## Screening crystals of three elements for a target Fermi velocity

For 12 crystals of three elements, the aim is to find one with a Fermi velocity of 7.6 ×10⁵ m/s (tolerance 0.3 ×10⁵ m/s). The Fermi velocity was obtained one candidate at a time, using HSE06 in the unnamed plane-wave code. From earlier calculations, mean nearest-neighbour distance is available for every candidate and is given in the table below.

| candidate | mean nearest-neighbour distance (Å) |
|---|---|
| TaMoN2 (P-6m2) | 2.191 |
| ZrTi2N (Cmmm) | 2.108 |
| ZrTi2C (Cmmm) | 2.147 |
| AlCuPd2 (I4/mmm) | 2.624 |
| VMoN2 (P-6m2) | 2.087 |
| ZrTi2O (Cmmm) | 2.135 |
| Al2SbAs (P4/mmm) | 2.747 |
| TaSiC2 (P-4m2) | 1.967 |
| AlCuRu2 (Heusler) | 2.558 |
| AlCuPt2 (I4/mmm) | 2.638 |
| NbMoN2 (P-6m2) | 2.180 |
| WMoN2 (P-6m2) | 2.157 |

The choice was guided by a trend seen in earlier results for crystals of three elements: a larger mean nearest-neighbour distance mostly comes with a higher Fermi velocity.

1. Starting with TaSiC2, a value of 5.0 ×10⁵ m/s is found.
2. As the result is below the target, TaMoN2 was chosen next for its larger mean nearest-neighbour distance (2.191 Å). This gives 5.4 ×10⁵ m/s.
3. The value is too low. A candidate with a larger mean nearest-neighbour distance, AlCuRu2 at 2.558 Å, was calculated next and yields 4.5 ×10⁵ m/s.
4. For AlCuRu2, the result went the wrong way despite its mean nearest-neighbour distance. Other factors besides mean nearest-neighbour distance clearly play a part, so further candidates are calculated. As the result is below the target, Al2SbAs was chosen next for its larger mean nearest-neighbour distance (2.747 Å). This gives 7.6 ×10⁵ m/s.

The result lies within tolerance, so this is the crystal being searched for.